The task is to find which of 13 crystals of four elements has a shear modulus of 85.42 GPa, within 3.00 GPa. The shear modulus is calculated for one candidate at a time with SevenNet-l3i5+D3(BJ) in SevenNet. We start from the formation energy of the candidates, taken from earlier calculations and collected in the table below.

```
candidate           formation energy (eV/atom)
GaIn5Sb5As (Cm)                        -0.0569
LaLuAl2O6 (P4/mmm)                     -3.3385
Mg4SiGe3N8 (P1)                        -0.8797
Sc2TaNbO8 (Cmmm)                       -3.0907
PtSnSe2S2 (Pm)                         -0.4253
GeSnBi4Te8 (Cm)                        -0.2304
AlSbTeSe2 (R3m)                        -0.4061
MgCd2HgSe4 (Cm)                        -0.6095
AlGa2As3N6 (Cm)                        -0.2441
ZnAl2SnO6 (P-3m1)                      -2.1704
Ga3In5Te3Se5 (Cm)                      -0.4039
In2Cd3SnO8 (Cm)                        -1.3459
Y2HfTiO7 (Imma)                        -3.5090
```

For crystals of four elements, earlier results suggest that the shear modulus is mostly lower when the formation energy is higher. The choice of candidates follows this trend. First up is GeSnBi4Te8, with a result of 16.41 GPa. The target lies above this result, so the search continues with Sc2TaNbO8, which has a lower formation energy of -3.0907 eV/atom. It yields 83.46 GPa. With 83.46 GPa, Sc2TaNbO8 meets the target. In total we needed two runs.